At which share of S replaced by As does KYS2 (R-3m) have a maximum gap near the Fermi level of 0.4 eV? We accept a deviation of 0.1 eV. The calculations use PBE in VASP. You can run the calculation at 0, 7.14, 12.5 and 25 %, but at no other setting.

We start at 7.14 %. The result is 1.6 eV. Too high. With only one run, the direction is unknown. So we try 0 % next and get 2.4 eV. From the last two runs, a straight line points to about 17.9 %. We use 12.5 %, the nearest available setting. The result is 1.5 eV. A straight line through the last two points crosses the target near 27.8 %. The closest setting we can run is 25 %. It gives 0.4 eV. This lies within the tolerance. The search took four runs.